### Finding a crystal with a target band gap among crystals of four elements

This search runs through 11 crystals of four elements, one LDA calculation in CP2K at a time, until a band gap of 1.13 eV, within 0.20 eV, turns up. We take the structures as relaxed with PBE and do not relax them again.

The mean atomic mass of every candidate is already known, as the table below lists.

| candidate | structure | mean atomic mass (u) |
|---|---|---|
| AlBSbAs | R3m | 59 |
| La2ZrS2N2 | P-6m2 | 66 |
| LaYAl2O6 | R32 | 38 |
| LaYNi2O6 | P4/mmm | 44 |
| FeSnBi2O6 | Cm | 69 |
| MgZnSeS | P3m1 | 50 |
| YScSi2O7 | C2 | 27 |
| MgTiCu2O4 | C2/m | 33 |
| NiCuAgSn | Pmn2_1 | 87 |
| CaZnI2F2 | R-3m | 66 |
| Si3Ge3Sn2C2 | Cm | 56 |

In earlier results for crystals of four elements, candidates whose mean atomic mass is higher mostly have a band gap that is smaller. This guides which one the search tries.

First up is AlBSbAs, yielding 0.00 eV. That is too low, so we pick a crystal with a lower mean atomic mass: LaYNi2O6, with 44 u. It gives 0.00 eV. Too low. We turn to MgTiCu2O4, whose mean atomic mass is lower at 33 u, and obtain 0.80 eV. A linear estimate places the target at a mean atomic mass of about 28 u. The candidate nearest to that is YScSi2O7, at 27 u, and it gives 4.46 eV. For a crystal that meets the target of 1.13 eV, the results and the search rule call for a mean atomic mass from 27 u to 33 u. That is where the search stops, because no untried candidate falls in the range. The closest value so far, 0.80 eV, belongs to MgTiCu2O4.